## Finding the pressure that gives MgZn3O4 (P3m1) a target change in volume per atom

The change in volume per atom of MgZn3O4 (P3m1) depends on the pressure. Which pressure gives -5.514 %, within 0.300 %? PBEsol calculations in VASP are used to find out. Runs are available only at 3, 6, 9 and 12 GPa.

Starting at 3 GPa gives -2.037 %.

The first run sat at an extreme setting and came out too high. That leaves settings on one side only. 9 GPa is next. It gives -5.566 %.

This meets the target of -5.514 %. No further runs.